This section searches for the share of Cu replaced by Au at which YCu (CsCl type) has a lattice parameter a of 5.09 Å, within 0.01 Å. The runs use PBE in ABINIT 10.8.3. No values are stored for settings other than 0, 33.3, 66.7 and 100 %.

A first calculation at 33.3 % yields 4.98 Å. This is too low, and one run does not show which way to go, so a second run follows at 66.7 %. It gives 5.04 Å.

A linear estimate from the previous two runs gives about 95 %. Next comes 100 %, the nearest available setting, with 5.10 Å. Since this lies within the tolerance of the target, no further runs are needed.